Task: find, among 11 crystals that contain oxygen, a crystal whose density is 5.710 g/cm³ (tolerance 0.100 g/cm³). Method: LDA, program: VASP 6.6.1, one candidate per run. Known in advance for every candidate: the mean atomic mass.

```
candidate,mean atomic mass (u)
BaSrHf2O6 (Amm2),67.79
Sr2ZnWO6 (Fm-3m),52.05
V2O5 (P2_1/m),25.98
MgHfAl2O6 (R32),35.28
CaHf2O5 (Cmcm),59.63
Ga2Cd3GeO8 (Cm),48.38
Ca2TaAlO6 (P4/mmm),38.41
SnO2 (P4_2/mnm),50.24
Ba6GeSnO2 (P4/mmm),104.73
K2Sn2O3 (R-3m),51.94
KLaTi2O6 (P4/mmm),36.97
```

Within crystals that contain oxygen, earlier results show that candidates with a higher mean atomic mass mostly have a higher density. The next candidate is chosen accordingly.

We start with Sr2ZnWO6. The result is 7.121 g/cm³. The last result is too high, so the next candidate has a lower mean atomic mass: V2O5, with 25.98 u. It gives 3.989 g/cm³. A straight line through the last two results puts the target at a mean atomic mass of about 40.31 u. Of the remaining candidates, Ca2TaAlO6 comes nearest (38.41 u). It gives 5.659 g/cm³. This crystal meets the target 5.710 g/cm³ within the tolerance, so it is the one sought. The search ends after three runs.